# Finding the share of As replaced by P at which BAs (wurtzite) reaches a target lattice parameter c

We determine at what share of As replaced by P the lattice parameter c of BAs (wurtzite) comes to 5.369 Å within a tolerance of 0.010 Å. The calculations are carried out with r2SCAN in the unnamed code. The setup permits computations at 0, 25, 50, 75 and 100 %, and no further settings are included in the series.

Starting at 25 %, we obtain 5.506 Å. The result lies above the target. One run alone does not reveal the direction in which to move, so we try 75 % next and obtain 5.366 Å. This lies within the tolerance around the target of 5.369 Å, so the search ends here after two runs. From interpolation between the runs, a value of exactly 5.369 Å corresponds to a setting of about 73.9 %.